### Searching among crystals that contain bismuth for a target formation energy

Goal: find which of 13 crystals that contain bismuth has a formation energy of -0.84 eV/atom, within 0.10 eV/atom. We calculate the formation energy one candidate at a time with r2SCAN in VASP 6.6.1. The candidates with their known mean atomic mass:

```json
[
  {"candidate": "Mg2Bi (P6/mmm)", "mean atomic mass (u)": 85.86},
  {"candidate": "AlCu6Bi (Pmm2)", "mean atomic mass (u)": 77.15},
  {"candidate": "Cs3BiAs2F18 (P-3)", "mean atomic mass (u)": 45.81},
  {"candidate": "ScBiO3 (P-3m1)", "mean atomic mass (u)": 60.39},
  {"candidate": "NbSn2BiO6 (Amm2)", "mean atomic mass (u)": 63.53},
  {"candidate": "Ag2Bi (P6/mmm)", "mean atomic mass (u)": 141.57},
  {"candidate": "KHf2BiS6 (P4/mmm)", "mean atomic mass (u)": 79.74},
  {"candidate": "CuBi2O6 (P4_2/mnm)", "mean atomic mass (u)": 64.17},
  {"candidate": "Zr3Bi (P6_3/mmc)", "mean atomic mass (u)": 120.66},
  {"candidate": "InCu2Pd2SnBi2 (P3m1)", "mean atomic mass (u)": 123.93},
  {"candidate": "TiFeBi2O6 (R-3)", "mean atomic mass (u)": 61.77},
  {"candidate": "InAu6Bi5 (R32)", "mean atomic mass (u)": 195.13},
  {"candidate": "Bi2SbSe3 (P-3m1)", "mean atomic mass (u)": 129.44}
]
```

For crystals that contain bismuth, past results show mean atomic mass and formation energy mostly rising together: a higher mean atomic mass, a higher formation energy. That steers the search.

Run 1 is NbSn2BiO6, and the formation energy comes out as -1.79 eV/atom. Too low, so we chose Zr3Bi, with a higher mean atomic mass of 120.66 u. It gives -0.23 eV/atom. The linear estimate points to a mean atomic mass of about 98.32 u. Closest among the rest is Mg2Bi, with 85.86 u. Result: 0.11 eV/atom. That went the wrong way for Mg2Bi. Mean atomic mass clearly isn't the whole story, but the search goes on. Since the value exceeds the target, the next candidate is AlCu6Bi, whose mean atomic mass is lower at 77.15 u. Its result is 0.05 eV/atom. The last result is above the target, so the search moves to a lower mean atomic mass. CuBi2O6, with 64.17 u, gives -0.83 eV/atom. This is the crystal we were looking for, found after five runs.